### Pt2Mo (Immm): thickness of a film with (001) faces required for a specified density of states near the Fermi level

For Pt2Mo (Immm), the thickness of a film with (001) faces is varied until the density of states near the Fermi level reaches 0.764 states/eV per atom within 0.030 states/eV per atom. All runs use LDA in SIESTA 5.4.2. Only the settings 4.1, 8.3, 12.4 and 16.5 Å are supported for runs.

The first run, at 12.4 Å, gives 0.836 states/eV per atom. The result lies above the target. To find the direction, a second run at 4.1 Å is needed, and it gives 1.926 states/eV per atom. Wrong direction, so the next run is placed at 16.5 Å, on the other side, with the result 0.764 states/eV per atom. This is within the tolerance of the target, and the search ends after three runs.